Which of the crystals of four elements has the wanted transverse speed of sound

This search goes through 10 crystals of four elements to find one whose transverse speed of sound is 1.94 km/s, within 0.07 km/s. Candidates are run one at a time with PET-OMAD-S in UPET. Earlier calculations have already provided the mean nearest-neighbour distance of these candidates. They are listed here.

```
candidate    structure  mean nearest-neighbour distance (Å)
Al2GaIn3N6        P3m1                               1.9964
TiTaCN          P4/mmm                               2.1582
Ge4SnTe2Se3        R3m                               2.7758
SiGe4Sn8Pb3       P3m1                               2.6478
GaInBSb3          P3m1                               2.4897
Al2Ga3InP6          Cm                               2.3686
AlCo2CuO4         C2/m                               1.8806
SrTiGa2Pt2        Imm2                               2.6388
Sr3VPO8            R3m                               1.8200
Sc4AlGa3N8          Pm                               1.9694
```

Earlier results for crystals of four elements show that those with a larger mean nearest-neighbour distance mostly have a lower transverse speed of sound. This guides which candidate to try next.

1. First up is Sc4AlGa3N8, with a result of 3.15 km/s.
2. The result is above the target. We move to a crystal with a larger mean nearest-neighbour distance, GaInBSb3 at 2.4897 Å, and obtain 2.06 km/s.
3. A straight line through the last two results puts the target at a mean nearest-neighbour distance of about 2.5470 Å. Of the candidates left, SrTiGa2Pt2 comes nearest (2.6388 Å), and it gives 1.94 km/s.

Its result is within the tolerance, so the search stops here with this crystal as the answer.